Calculations with PBEsol in SIESTA determine the biaxial strain in the (0001) plane at which the volume per atom of YOs2 (P6_3/mmc) comes to 17.4 Å³, within 0.1 Å³. Settings other than -4.5, -3, -1.5 and 0 % are not available.

First run: -3 %, with 17.1 Å³. The value so far is too low. Since stretching a crystal usually gives it more volume, the next setting is 0 %, which gives 17.6 Å³. A linear estimate from the last two runs puts the target near -1.2 %. The closest setting available is -1.5 %, which gives 17.4 Å³. The result is within the tolerance, so the search stops here, after three runs.